A prescribed effective hole mass for GaTe (single layer) and the biaxial strain in its plane required to reach it

The biaxial strain in its plane at which the effective hole mass of GaTe (single layer) attains 1.54 mₑ, to within 0.01 mₑ, is to be determined. For this purpose, calculations are carried out with PBE using GPAW. The settings open to calculation are restricted to 0, +0.8, +1.6 and +2.4 %.

The starting point is 0 %, for which 1.78 mₑ is found. The first run was made at the outermost setting available, and the value it gave lies above the target. Only settings on one side therefore remain, and the next run is made at +0.8 %, which gives 1.57 mₑ. The change was in the right sense but insufficient. A run further on, at +1.6 %, follows and yields 1.54 mₑ. This value lies within the tolerance of the target, so the search is concluded after three runs.